### Setting the biaxial strain in the (0001) plane to reach a wanted volume per atom for Zn7Se3S4 (R3m)

Let us find the biaxial strain in the (0001) plane at which Zn7Se3S4 (R3m) reaches a volume per atom of 22.1 Å³, to within 0.1 Å³. We try settings one at a time, calculating each with MACE at the MACE-MPA-0 level. Keep in mind that results can be obtained for -2.4, -1.2, 0, +1.2 and +2.4 % only, so those are the settings we can check.

As a starting point we take +2.4 %, which gives 22.4 Å³.

So far the result is too high. Here it helps that stretching a crystal usually gives it more volume. Following that, we move to +1.2 %, which gives 22.1 Å³. We are within the tolerance now, and the search stops.